The target is a maximum lasting d-shell moment of 0.419 μB, with a tolerance of 0.100 μB, among 12 crystals of three elements. Each candidate is calculated separately with PBEsol+DMFT in w2dynamics. Before these calculations, the structures had been relaxed with PBEsol. The DMFT results are for the paramagnetic state at 600 K. The maximum instantaneous d-shell moment of each candidate is already known from earlier calculations:

```
candidate         max. instantaneous moment of a d shell (μB)
CaMn2P2 (P-3m1)                                          2.53
CsFeSb (P4/nmm)                                          2.29
CoNiPt4 (P4/nmm)                                         1.80
Mn2AlCo (F-43m)                                          2.85
Sc2CuO4 (I4/mmm)                                         0.81
RuSbO3 (R3c)                                             1.35
FeRh2S4 (C2/m)                                           1.75
RbMnBi (P4/nmm)                                          4.01
VGaCo2 (Heusler)                                         1.82
PdSnH6 (R-3)                                             0.78
FeNi2Pd (P4/mmm)                                         2.88
Sc2AlCo (P4/mmm)                                         1.49
```

The choice follows a trend seen in earlier results for crystals of three elements: those with a larger maximum instantaneous d-shell moment mostly have a larger maximum lasting d-shell moment as well.

The search begins with PdSnH6, which gives 0.000 μB.

The last result lies below the target. Going to a larger maximum instantaneous d-shell moment, the choice is RuSbO3 with 1.35 μB, giving 0.209 μB.

A linear estimate from the last two points places the target near a maximum instantaneous d-shell moment of 1.92 μB. The nearest candidate left is VGaCo2 (1.82 μB), which gives 0.566 μB.

Drawing a straight line through the last two results gives a maximum instantaneous d-shell moment of roughly 1.63 μB. The closest remaining match is FeRh2S4 at 1.75 μB, with a result of 0.835 μB.

This run on FeRh2S4 did not follow the expected trend, so the maximum instantaneous d-shell moment is not the only thing that counts. The search continues. To bring the value down, the next candidate has a smaller maximum instantaneous d-shell moment: Sc2AlCo (1.49 μB). The result is 0.444 μB.

That result is within the tolerance of the target, so this is the crystal the search was after.